## Searching crystals of three elements for a wanted linear thermal expansion coefficient at 300 K

We search 11 crystals of three elements for one with a linear thermal expansion coefficient at 300 K of 9.50 ×10⁻⁶/K, allowing 0.60 ×10⁻⁶/K either way. Each candidate is calculated on its own, with PBEsol in VASP. The table below lists the shear modulus for each candidate, taken from earlier calculations.

| candidate | structure | shear modulus (GPa) |
|---|---|---|
| Al4AsP3 | P-43m | 44 |
| MgScB4 | Pmmm | 166 |
| Zr3TiH8 | I4/mmm | 30 |
| BaAgBi | P6_3/mmc | 25 |
| RbInTe2 | I4/mcm | 11 |
| NaSbO3 | R-3 | 37 |
| CaAuAs | half-Heusler | 19 |
| In2HgTe4 | I-4 | 14 |
| InPt5P | P4/mmm | 69 |
| ScAuO2 | P6_3/mmc | 44 |
| BaZn2P2 | I4/mmm | 34 |

For crystals of three elements, a higher shear modulus mostly goes with a smaller linear thermal expansion coefficient at 300 K, as earlier results show. That helps us decide which candidate to try.

Our first candidate, NaSbO3, gives 13.54 ×10⁻⁶/K. That is too high, so next we try a crystal with a higher shear modulus: InPt5P, whose shear modulus is 69 GPa. It gives 9.64 ×10⁻⁶/K. This is the one we were after, with the target of 9.50 ×10⁻⁶/K met, and the search ends after two runs.